## Finding a crystal with a given formation energy among crystals of the Cu3Au type

We search 8 crystals of the Cu3Au type for one with a formation energy of −0.197 eV/atom. A deviation of up to 0.010 eV/atom is accepted. Each candidate is calculated in turn with r2SCAN+SOC in the unnamed code. Before the search, the mean atomic mass is known for all candidates. Here are the values.

```
candidate  mean atomic mass (u)
CuAg3                        97
TaRu3                       121
Cu3Pt                        96
Cu3Au                        97
Ag3Pd                       108
TaRh3                       122
Zn3Al                        56
Cu3Ge                        66
```

We use a rule from earlier results for crystals of the Cu3Au type. In these crystals, the formation energy mostly falls as the mean atomic mass rises. So a higher mean atomic mass points to a lower formation energy.

We start with CuAg3. The calculation gives 0.087 eV/atom.

This result is too high. A crystal with a higher mean atomic mass is tried next. That is TaRu3, with a mean atomic mass of 121 u. It gives −0.204 eV/atom.

This value is close enough to −0.197 eV/atom. The search is complete after two runs.